The aim is to find, among 12 crystals that contain magnesium, one with a minimum direct gap of 2.62 eV (tolerance 0.10 eV). Each candidate is calculated in turn with HSE06 in VASP 6.6.1. The structures had been relaxed with PBE beforehand. Candidates with their known mean atomic mass:

| candidate | structure | mean atomic mass (u) |
|---|---|---|
| BaMgTi2O6 | Pmm2 | 35.34 |
| Mg2TeS | Cm | 52.07 |
| MgTe | P6_422 | 75.95 |
| MgSiO3 | R-3 | 20.08 |
| MgZn7O8 | Pm | 38.12 |
| Mg2TiSiO6 | R3 | 22.06 |
| MgCdPb2O6 | R3 | 64.71 |
| MgGeSn2O6 | R3 | 43.03 |
| Mg2PbSe3 | P-3m1 | 82.12 |
| Mg2TeS | P-4m2 | 52.07 |
| MgO | wurtzite | 20.15 |
| Mg2Zn2SeS3 | Pm | 44.32 |

The choice is guided by earlier results for crystals that contain magnesium, where a higher mean atomic mass mostly came with a smaller minimum direct gap.

MgCdPb2O6 first: 1.59 eV. The result is too low. Mg2TeS (P-4m2), whose mean atomic mass is 52.07 u and so lower, gives 2.56 eV. This crystal meets the target within the tolerance. Total: two runs.